**Which of the crystals that contain selenium has the wanted longitudinal speed of sound**

Which of 9 crystals that contain selenium has a longitudinal speed of sound of 3.386 km/s, within 0.030 km/s? We calculate the longitudinal speed of sound one candidate at a time with r2SCAN in VASP. The table below lists the known mean atomic mass of each candidate.

| candidate | structure | mean atomic mass (u) |
|---|---|---|
| AlHgSbSe | R3m | 107.08 |
| Ca4SeS3 | Pm-3m | 41.93 |
| Hg6Se5S | R3 | 135.87 |
| Cd4SeS3 | P3m1 | 78.10 |
| Cd4TeSeS2 | I-4 | 90.04 |
| GaAgHg2Se3S | Cm | 105.97 |
| CaSn3Se4 | Pm-3m | 89.01 |
| Sn4TeSe2S | Pmmm | 99.06 |
| AlCdCuHgSe4 | I-4 | 89.93 |

Earlier results for crystals that contain selenium show that those with a higher mean atomic mass mostly have a lower longitudinal speed of sound. We use this to guide the choice. A first calculation for AlCdCuHgSe4 yields 3.854 km/s. That is too high, so we take a crystal with a higher mean atomic mass: Sn4TeSe2S, with 99.06 u. It gives 3.756 km/s. Fitting a straight line to the last two results places the target at a mean atomic mass of about 133.53 u. Hg6Se5S, at 135.87 u, is the closest of those left, and its result is 2.954 km/s. A linear estimate from the last two results suggests a mean atomic mass of roughly 116.04 u. The closest remaining candidate is AlHgSbSe (107.08 u), which yields 3.675 km/s. The search uses four runs in total. Its results and its guiding rule narrow the mean atomic mass down to the range between 107.08 u and 135.87 u. The list of untried candidates contains nothing in that range, so we end the search with AlHgSbSe as the closest case, at 3.675 km/s.